For WMoTe2SeS (P3m1), I searched for the strain along [11-20] under uniaxial stress that gives a minimum direct gap of 0.788 eV within 0.006 eV, using calculations with rev-vdW-DF2 in VASP. The settings available to me were -1.6, -0.8, 0, +0.8 and +1.6 %, and no others.

The first calculation was at 0 %, and the result was 0.844 eV. The first result was too high. To see which direction would bring it down, I also calculated at +0.8 % and got 0.812 eV. The straight line through the two most recent points meets the target at about +1.40 %, so I chose +1.6 % as the nearest possible setting. This gave 0.784 eV. Because this result is within the tolerance of the target, I did not need any further runs.